# Selecting a crystal by effective hole mass from crystals that contain aluminium

The task is to find, among 16 crystals that contain aluminium, one with an effective hole mass of 0.328 mₑ within 0.020 mₑ. Candidates are calculated one by one with LDA in CP2K.

The table gives the band gap of the candidates, known from earlier calculations.

```
candidate	structure	band gap (eV)
Al5GaAsP5	Pmm2	1.33
YScAl2N4	Cm	0.79
AlGa2BAs4	Cm	0.55
Y2ScAlO6	P-6m2	3.07
Al6SbAs5	P3m1	0.65
GaAlN2	Pca2_1	3.22
Al2GaInSb4	Pmm2	0.48
AlGa2In2As5	Cm	0.30
AlGa3P4	Amm2	1.42
Al2Ga3N5	R3m	2.47
AlGa4P5	I-4m2	1.41
Al4As3P	P3m1	1.62
AlGa4InAs6	Cm	0.47
AlGa2As3	I-4m2	0.87
Al5GaN6	P31m	4.08
AlIn6P7	I-4m2	0.80
```

Among crystals that contain aluminium, a larger band gap has mostly gone with a larger effective hole mass in earlier results, and the search uses this as a guide.

First comes Al6SbAs5. Its effective hole mass is 0.283 mₑ. The value is too low. With a larger band gap of 0.80 eV, AlIn6P7 is next and gives 0.151 mₑ. The rule of thumb fails for AlIn6P7, whose result moved away from the target. The band gap does not settle the matter alone. Since the value lies below the target, AlGa3P4 is chosen next for its larger band gap of 1.42 eV. It yields 0.229 mₑ. A linear estimate from the last two results points to a band gap of about 2.21 eV. The closest remaining candidate is Al2Ga3N5, at 2.47 eV, which gives 0.560 mₑ. Drawing a straight line through the last two results gives a band gap of about 1.73 eV. Al4As3P, with 1.62 eV, lies nearest and yields 0.316 mₑ. The result lies within the tolerance, so this crystal is the one sought. The search took five runs.